The pressure is varied until the density of WSi2 (I4/mmm) comes to 10.553 g/cm³, within 0.030 g/cm³. The runs use r2SCAN in VASP 6.6.1. The available settings are 0, 4, 8, 12 and 16 GPa, and no others can be run.

The search starts at 0 GPa. The result is 9.934 g/cm³. The current result is too low, and pressure raises the density. The search therefore continues with 4 GPa, which gives 10.095 g/cm³. A straight line through the last two points crosses the target at about 15.4 GPa. Of the available settings, 16 GPa is nearest. It gives 10.534 g/cm³. That lies within the tolerance around the target of 10.553 g/cm³. The search stops here.